Let me now determine at which pressure the density of Al5CoCu3 (P2/m) equals 4.676 g/cm³ to within 0.010 g/cm³. I calculate it with SevenNet-0, running SevenNet. For this question I work with the settings 0, 2, 4 and 6 GPa only, because those are the ones at which a run can be done.

Starting at 0 GPa, I find 4.588 g/cm³. The value so far is too low. Since pressure raises the density, I move to 4 GPa, which gives 4.747 g/cm³. If the value changed linearly, the target would be reached at about 2.2 GPa. The closest available setting is 2 GPa. It gives 4.673 g/cm³. That meets the target 4.676 g/cm³ within the tolerance, and I stop.

Here I summarise all of the runs above, keeping the order in which I made them.

\begin{tabular}{lr}
\hline
pressure (GPa) & density (g/cm³) \\
\hline
0 & 4.588 \\
4 & 4.747 \\
2 & 4.673 \\
\hline
\end{tabular}